Finding the thickness of a film with (111) faces that gives SrF2 (fluorite) a target band gap

We look for the thickness of a film with (111) faces that brings the band gap of SrF2 (fluorite) to 6.274 eV, allowing a deviation of 0.006 eV. Each run uses PBE in GPAW. Only the settings 6.8, 10.1, 13.5 and 16.9 Å are available for the runs, so the answer has to be one of these.

Starting at 13.5 Å, we obtain 6.302 eV. This is too high, and a single run does not show which way to go, so a second run is made at 6.8 Å. It gives 6.210 eV. Between 6.8 Å and 13.5 Å the value passes the target, so 10.1 Å is chosen next. The result is 6.273 eV. No more runs are needed, since this result is within the tolerance of the target.